Let's find which strain along [001] under uniaxial stress brings the band gap of SiO2 (Fd-3m) to 5.471 eV, within 0.005 eV. The calculations use PBEsol in VASP 6.6.1. We can only run the calculation at a fixed set of settings, namely 0, +1.2, +2.4 and +3.6 %.

Starting at +1.2 %, the result is 5.455 eV. That's too low, but one run doesn't tell us which way to go, so we try +3.6 % next. It gives 5.381 eV. We moved away from the target, so the next run is on the other side, at 0 %, giving 5.474 eV. That meets the target of 5.471 eV within the tolerance. The search took three runs in total.